The task in this exercise is to find the biaxial strain in the (001) plane that brings the mean nearest-neighbour distance of VRuO4 (Cmmm) to 1.918 Å, to within 0.001 Å, using PBEsol+U as implemented in VASP 6.6.1. Calculations are available only at the following settings: -1, -0.5, 0, +0.5 and +1 %.

We begin at 0 % and obtain 1.913 Å. Recall that stretching a crystal usually moves its atoms apart. The value so far being too low, the next run takes +0.5 %, and the result is 1.918 Å. With this result inside the tolerance, the search ends after two runs.